**Screening films that contain carbon by work function**

The task is to pick from 14 films that contain carbon the one whose work function is 4.07 eV, to within 0.05 eV. Each candidate in turn is calculated with LDA, using the unnamed plane-wave code.

From earlier calculations, the candidates have these mean nearest-neighbour distances:

```
candidate         crystal structure                   film  mean nearest-neighbour distance (Å)
ZrHfC(100)                   Pmn2_1                 10.0 Å                                 2.19
TaGeC2(10-10)                P6_3mc                  8.4 Å                                 1.96
TiTa3C3(11-20)                  R3m                  7.7 Å                                 2.06
Ta2Nb4C3(110)                  C2/m                  8.9 Å                                 2.11
Si3GeSnC3(11-20)               P3m1                  5.0 Å                                 1.91
Si2Ge3C(100)                   Imm2                  5.5 Å                                 2.04
PaC2(001)                         –  9 Å, C at the surface                                 1.66
Nb2CN(10-10)                   R-3m                  5.4 Å                                 2.01
SiGe2C(11-20)                   R3m                  5.3 Å                                 1.99
NbWCN(010)                       Cm                  4.4 Å                                 2.05
Ti6C5N(010)                    C2/m                 13.5 Å                                 2.08
TiTaNbC3(11-20)                P3m1                  9.3 Å                                 2.11
TaNbC2(11-20)                 P-6m2                  7.5 Å                                 2.12
NbSiC2(10-10)                P6_3mc                  5.5 Å                                 1.87
```

For films that contain carbon, earlier results show that a larger mean nearest-neighbour distance mostly goes with a smaller work function. This guides the choice. The first candidate is Si2Ge3C(100). Its work function comes out as 5.11 eV. This lies above the target. We move to a larger mean nearest-neighbour distance and pick ZrHfC(100) (2.19 Å). It gives 3.36 eV. Assuming a straight line through the last two results, the target lies at a mean nearest-neighbour distance of about 2.13 Å. We pick TaNbC2(11-20), whose mean nearest-neighbour distance of 2.12 Å is closest, and get 4.10 eV. So this crystal is the one. The search took three runs.